At which share of K replaced by Ba does the lattice parameter a of K (bcc) reach 5.10 Å, within 0.02 Å? PET-OMAD-S calculations in UPET answer this. The entries for this crystal cover 0, 25, 50, 75 and 100 % and no other settings.

First run: 100 %, giving 4.88 Å. Because the first run, at the end of the range, gave too low a value, all remaining candidates lie on one side. The next is 75 %, with a result of 4.97 Å. A linear estimate through the last two points gives about 39 %, so the next run is at 50 %. It yields 5.09 Å. This value is close enough to 5.10 Å, so no further runs are needed. Total: three runs.